This search looks among 10 crystals that contain germanium for a density of 7.9 g/cm³ within 0.3 g/cm³. Candidates are taken one by one, and each is calculated with vdW-DF-cx in SIESTA 5.4.2.

The mean atomic mass of each candidate is already known and is listed below.

| candidate | structure | mean atomic mass (u) |
|---|---|---|
| NiPt3Si2Ge2 | Pm | 106 |
| GePb4C3 | P3m1 | 117 |
| Si2GeC | P-6m2 | 35 |
| NiPdIr2Ge4 | Pm | 105 |
| TiTaSi2Ge2 | C2 | 72 |
| GeSnSb4Te8 | C2/m | 121 |
| HfWGeSnO8 | Imm2 | 57 |
| ZrZn4Si2GeN8 | P1 | 37 |
| MgIr2Ge | Heusler | 120 |
| Ti2GeO6 | C222 | 29 |

Among crystals that contain germanium, a higher mean atomic mass has mostly gone with a higher density in earlier results. This guides which candidate to try next.

First, MgIr2Ge is calculated, with a result of 13.9 g/cm³. The result is too high. Going to a lower mean atomic mass leads us to HfWGeSnO8 (mean atomic mass 57 u), with a result of 7.7 g/cm³. So HfWGeSnO8 is the crystal we were looking for, with a result of 7.7 g/cm³.